For SrO (rock salt), the question was at which pressure its lattice parameter a would equal 5.0697 Å, within 0.0090 Å. It was answered with PET-OMAD-S calculations run in UPET 0.3.1. Only 0, 3, 6 and 12 GPa were available as settings for the runs.

A first run was made at 0 GPa, giving 5.1243 Å. The last value was too high. The next setting, 6 GPa, was taken from the side indicated by the fact that pressure usually shortens the lattice parameters, and the run gave 5.0233 Å. A linear estimate from the last two runs put the target at about 3.2 GPa, so the next run was at 3 GPa, the closest setting available. It gave 5.0692 Å. This met the target within the tolerance. In all, three runs were made.